There are 15 crystals of four elements to choose from. We want one with a maximum zone-centre phonon frequency without LO shift of 244.9 cm⁻¹, give or take 20.0 cm⁻¹. We calculate one candidate at a time with PBEsol in the unnamed plane-wave code.

Below is the bulk modulus of each candidate. These numbers are from earlier calculations.

| candidate | structure | bulk modulus (GPa) |
|---|---|---|
| Hf2V2CN3 | C2/m | 271 |
| MnFePdSi | F-43m | 212 |
| HfNbMo2N4 | P4/mmm | 324 |
| ZnPbSeS | P4/mmm | 63 |
| HfTi2Nb3N6 | C2/m | 307 |
| CaPb3Se2S2 | P4/mmm | 57 |
| BaSrTi2O6 | Fm-3m | 183 |
| Ba2SrTi3O9 | P-3m1 | 182 |
| Nb4WC2N3 | P-6m2 | 339 |
| ZrHfTi2N4 | Pmm2 | 276 |
| LaBi2ClO4 | P4/mmm | 70 |
| Zn2GaNO2 | Cmc2_1 | 154 |
| LiAgB2Se4 | I-4 | 71 |
| CaMgZnO3 | P3m1 | 106 |
| Hg4Te2SeS | P3m1 | 47 |

The choice was guided by earlier results for crystals of four elements. In that group, those with a higher bulk modulus mostly have a higher maximum zone-centre phonon frequency without LO shift. We start with HfNbMo2N4. The result is 603.3 cm⁻¹. The value is too high, so the next crystal needs a lower bulk modulus. We try Zn2GaNO2 (154 GPa) and get 702.1 cm⁻¹. With Zn2GaNO2, we got further from the target. This does not fit the rule of thumb. The bulk modulus is only part of the story. The search continues. Since the result is too high, we look for a lower bulk modulus. Hg4Te2SeS has 47 GPa. Its result is 232.1 cm⁻¹. Hg4Te2SeS gives 232.1 cm⁻¹, which is close enough to 244.9 cm⁻¹. The search is finished after three runs.